The aim is to determine the share of Ga replaced by In at which the lattice parameter a of Al2Ga2AsP3 (Pm) reaches 6.8380 Å to within 0.0100 Å. The question is addressed through calculations with PET-OMat-S+D3(BJ) in UPET. Runs were possible at 0, 25, 50, 75 and 100 % only, and the discussion below is confined to these settings.

The search begins at 75 %, where the result is 6.9397 Å. The value lies above the target. To establish the direction of the dependence, the calculation is repeated at 100 %, where the result is 6.9980 Å.

Linear estimation from the two latest runs suggests a setting of about 31 %. The nearest available choice, 25 %, is calculated next and yields 6.8107 Å. With the target bracketed by the runs at 25 % and 75 %, the next setting, 50 %, is taken from between them. It yields 6.8823 Å. The search ends without a setting that meets the tolerance. The settings 25 % and 50 % are adjacent, and their results enclose the target of 6.8380 Å, but both lie outside the permitted deviation. The closest result is that of 25 %, namely 6.8107 Å. Interpolating linearly between the two gives an estimate of about 35 %.